### Screening crystals of space group Amm2 for a target formation energy

Which of 15 crystals of space group Amm2 has a formation energy of -0.70 eV/atom, within 0.10 eV/atom? We calculate the formation energy one candidate at a time with r2SCAN in VASP 6.6.1.

For each candidate, the mean nearest-neighbour distance has already been calculated, and these values are collected in the following table.

```
candidate     mean nearest-neighbour distance (Å)
ZrSiSn2O6                                  1.8701
Al4As3P                                    2.4160
LiNbO3                                     1.8800
Zr2HfTiO8                                  2.0041
SnPbBi2Cl2O4                               2.4609
Co3Pd2RuSi3                                2.3362
Ta3Nb2N5                                   2.2213
Pb7C                                       2.7066
Ga2In2Sb3P                                 2.5915
Th3Co3SnPb2                                2.8054
Ba3SrTi2O8                                 2.1813
Hf3Nb5C8                                   2.2515
AlAgSe2                                    2.4341
Ga3InSb4                                   2.6792
Ga3InAs4                                   2.4764
```

Previous results for crystals of space group Amm2 suggest that their formation energy mostly rises with the mean nearest-neighbour distance, being higher where the mean nearest-neighbour distance is larger. This relation guided which candidates were tried.

Starting with Ga3InAs4, the calculated formation energy is -0.42 eV/atom. This is too high, so a crystal with a smaller mean nearest-neighbour distance comes next: Al4As3P, whose mean nearest-neighbour distance is 2.4160 Å. It gives -0.66 eV/atom. The search thus ends with this crystal as the one that was sought.